This search covers 8 crystals of space group I-42d. The target is a band gap of 3.49 eV, within 0.07 eV, and each candidate gets its own PBE run in FLEUR. All crystal structures had been relaxed with PBEsol before these calculations.

The mean atomic mass of each candidate is already known:

```
candidate  mean atomic mass (u)
MgSiN2                     20.1
CdSnSb2                   118.7
LiInSe2                    69.9
MgSnAs2                    73.2
CdSnP2                     73.3
CdSnAs2                    95.2
ZnGeP2                     50.0
GaCuS2                     49.3
```

For crystals of space group I-42d, those with a higher mean atomic mass mostly have a smaller band gap. We use this to choose the next candidate.

The search begins with CdSnP2. The result is 0.44 eV.

Below target. MgSiN2 has a lower mean atomic mass, 20.1 u, and gives 3.50 eV.

That matches 3.49 eV. The search ends after two runs.